### Finding the share of S replaced by Se at which LiGaS2 (I-42d) reaches a target density

This section seeks the share of S replaced by Se that brings the density of LiGaS2 (I-42d) to 3.628 g/cm³, within 0.060 g/cm³. The calculations are done with PBEsol in the unnamed plane-wave code. Only the settings 0, 25, 50, 75 and 100 % were available for the runs.

A first run is made at 75 % and gives 3.962 g/cm³. Since the value is too high and one run alone cannot show the direction, a second run follows at 25 %, giving 3.329 g/cm³. According to a linear estimate from the last two runs, the target lies near 49 %. The closest available setting, 50 %, gives 3.666 g/cm³. Since this result is close enough to the target of 3.628 g/cm³, the search ends.